For SnPb4Te4Se (Imm2), the strain along [001] under uniaxial stress is varied until the band gap lies within 0.002 eV of 0.834 eV. The band gap at each setting is calculated with LAK in VASP. Lattice parameters and atomic positions were fixed at the values from a PBE relaxation. Runs are available only at -1.2, 0, +1.2 and +2.4 %.

We begin at 0 % and obtain 0.805 eV.
The value falls short of the target. With a single point the direction is unknown, so the next run is at -1.2 %, giving 0.700 eV.
Since the value moved away from the target, +1.2 % on the other side comes next and yields 0.828 eV.
Moving on in the same direction to +2.4 % gives 0.833 eV.
This meets the target of 0.834 eV within the allowed deviation. No further runs are needed.